To find a crystal among 9 crystals that contain lanthanum whose band gap is 2.64 eV, within 0.10 eV, we run revTPSS calculations in VASP 6.6.1 for one candidate at a time. Before these calculations, all structures were relaxed with r2SCAN.

Below we list the mean atomic mass of all candidates, which is already known.

| candidate | structure | mean atomic mass (u) |
|---|---|---|
| NaLaZr2O6 | P4/mmm | 44 |
| LaCo5 | P6/mmm | 72 |
| LaLuRu6Si4 | P6/mmm | 86 |
| LaPd2Ge2 | I4/mmm | 99 |
| La2TiAlSe6 | Fm-3m | 83 |
| LaZn3SiPb | P6_3/mmc | 95 |
| LaVO4 | I4_1/amd | 42 |
| LaScO3 | P3m1 | 46 |
| KLaHf2O6 | P4/mmm | 63 |

Earlier results help here. Among crystals that contain lanthanum, those whose mean atomic mass is higher mostly have a band gap that is smaller, and this guides the choice. For LaZn3SiPb, the first candidate, the result is 0.00 eV. The result is too low. Following the rule of thumb, we pick KLaHf2O6, which has a lower mean atomic mass of 63 u, and obtain 3.56 eV. From a linear estimate based on the last two candidates, a mean atomic mass of about 71 u should meet the target. The nearest remaining crystal is LaCo5, with 72 u, and its result is 0.00 eV. Here the search comes to an end without success. According to the guiding rule and the values computed so far, the wanted crystal should have a mean atomic mass from 63 u to 72 u, but no untried candidate lies in that range. The nearest result was that of KLaHf2O6, 3.56 eV.